## The minimum direct gap across crystals of space group C222 and the search for a match

Using PBEsol in VASP, we went through 9 crystals of space group C222 one candidate at a time, looking for one with a minimum direct gap of 4.37 eV, within 0.10 eV.

The following table collects the mean nearest-neighbour distance for each candidate, as obtained in earlier calculations.

| candidate | mean nearest-neighbour distance (Å) |
|---|---|
| Hf2SnO6 | 1.9305 |
| ZrHf2O6 | 1.9385 |
| ZrHf3O8 | 2.0498 |
| SnC2O6 | 1.4419 |
| GeC2O6 | 1.4214 |
| SiC2O6 | 1.4001 |
| Zn3Te2S | 2.4520 |
| Al5InSb6 | 2.6821 |
| Hf2TiO6 | 1.8640 |

Among crystals of space group C222, a larger mean nearest-neighbour distance has mostly gone together with a smaller minimum direct gap in earlier results. This trend guides which candidate we try next.

For Zn3Te2S, the first candidate, we obtain 1.03 eV.

Since the value is too low, the next candidate should have a smaller mean nearest-neighbour distance. We chose SnC2O6, with 1.4419 Å, and found 2.33 eV.

The value lies below the target, so we move to SiC2O6, whose smaller mean nearest-neighbour distance of 1.4001 Å should help. It gives 6.58 eV.

The value lies above the target, so we move to GeC2O6, whose larger mean nearest-neighbour distance of 1.4214 Å should help. It gives 4.28 eV.

That result lies within the tolerance, which makes this crystal the one sought. The search took four runs in total.